We want to find the strain along [100] under uniaxial stress that brings the uniaxial stress of Sr2CuWO6 (I4/m) to −3.64 GPa, with a tolerance of 0.60 GPa, using PBE calculations in VASP 6.6.1. Only the settings -3, -1.5, +1.5 and +3 % are open to calculation, so the search proceeds over this list alone.

Starting at −3 %, we find −5.02 GPa.

At this stage the value is too low. It is known that more stretching needs more tensile stress, and so the setting −1.5 % should bring the value closer to the target. The run gives −2.21 GPa. The target of −3.64 GPa falls between the results for −3 % and −1.5 %, two neighbouring settings, and neither of these results lies within the tolerance. The nearer is −3 %, at −5.02 GPa. If the result changed linearly between the two settings, the target would be reached at about −2.3 %.